The search runs over 11 single layers. The target electron affinity is 4.543 eV, within 0.080 eV. One candidate at a time gets an HSE06 calculation in Quantum ESPRESSO. Before these calculations, the crystal structures had been relaxed. The method for that was PBEsol.

First, the known values. Earlier calculations give each candidate's band gap, as listed here.

```
candidate  band gap (eV)
MnCdCl4             4.43
AlP                 3.20
CuBr                3.21
AgCl                3.27
WMoS2O2             1.89
AgI                 3.21
Hf2TiS6             1.27
AgBr                2.95
LiBr                6.48
CrIBr2              2.57
BePO3               4.81
```

For single layers, a larger band gap mostly goes with a smaller electron affinity. That is what earlier results show. So it guides which candidate we pick. Take MnCdCl4 first. It gives 3.398 eV. The result is too low, so the next band gap should be smaller. AgBr has 2.95 eV. It gives 4.205 eV. A linear estimate from the last two points says the band gap should be about 2.33 eV. The closest remaining candidate is CrIBr2, with 2.57 eV. Its result is 4.469 eV. That result falls inside the tolerance. The search ends here with this crystal, after three runs.